For ZnCdSe2 (P-4m2), the density is to be brought to 5.373 g/cm³, within 0.006 g/cm³, by choice of biaxial strain in the (001) plane. Each run is a calculation with r2SCAN in GPAW 26.7.0. Only the following settings are available for calculation: 0, +1, +2 and +3 %.

First run: 0 %, result 5.462 g/cm³. The value so far is too high. Since stretching a crystal usually lowers its density, the next run uses +1 %. It gives 5.424 g/cm³. A straight line through the last two runs reaches the target at about +2.3 %. The nearest available setting is +2 %, which gives 5.390 g/cm³. The value moved toward the target but did not reach it. Going further, to +3 %, gives 5.359 g/cm³. No setting meets the tolerance. The target 5.373 g/cm³ lies between the results for +2 % and +3 %, which are neighbours, but neither result is close enough. The closest is +3 %, with 5.359 g/cm³. A straight line between the two results reaches the target at about +2.5 %.